### Share of K replaced by Li needed for a given shear modulus in KI (rock salt)

This search varies the share of K replaced by Li for KI (rock salt). The target is a shear modulus of 6.1 GPa, give or take 0.3 GPa. The calculations use PBEsol in VASP. The settings available for runs are 0, 25, 50, 75 and 100 %, and no others.

We start at 50 %. The result is 8.0 GPa. Too high so far. To find the direction, we try 100 %. The result is 15.1 GPa. A straight line through the last two runs reaches the target at about 37 %. The nearest available setting is 25 %. It gives 6.8 GPa. Not far enough yet. Continuing in the same direction to 0 % gives 6.1 GPa. The result lies within the tolerance. No further runs are needed.

The runs appear below in the order in which they were carried out.

```
share replaced (%)  shear modulus (GPa)
50                                  8.0
100                                15.1
25                                  6.8
0                                   6.1
```